Here's a search through 9 crystals that contain gadolinium for a longitudinal speed of sound of 4.9 km/s (tolerance 0.1 km/s). Each longitudinal speed of sound is a MACE-MPA-0 calculation in MACE 0.3.16, done one candidate at a time.

The table below lists the mean nearest-neighbour distance of each candidate, as known from earlier calculations.

| candidate | structure | mean nearest-neighbour distance (Å) |
|---|---|---|
| LaGdSO2 | P3m1 | 2.4703 |
| GdAuSn | half-Heusler | 2.9390 |
| GdCdHg | P6_3/mmc | 3.0328 |
| LaGdSeO2 | P3m1 | 2.4892 |
| GdAlO3 | C2/m | 1.9326 |
| GdCo4Ni | Cmmm | 2.4756 |
| GdAlGa2O6 | R3 | 1.9617 |
| GdCoNi4 | Cmmm | 2.4835 |
| LaGdTeO2 | P3m1 | 2.4984 |

Looking at earlier results for crystals that contain gadolinium, those with a larger mean nearest-neighbour distance tend to have a lower longitudinal speed of sound. I used that to pick candidates.

1. Starting with GdCoNi4, the calculated longitudinal speed of sound is 5.2 km/s.
2. Since the result is above the target, I picked a crystal with a larger mean nearest-neighbour distance, LaGdTeO2 with 2.4984 Å, and got 4.5 km/s.
3. Too low. Moving to a smaller mean nearest-neighbour distance, the next candidate is LaGdSeO2 (2.4892 Å), which gives 4.9 km/s.

This one meets the target of 4.9 km/s, so the search ends here after three runs.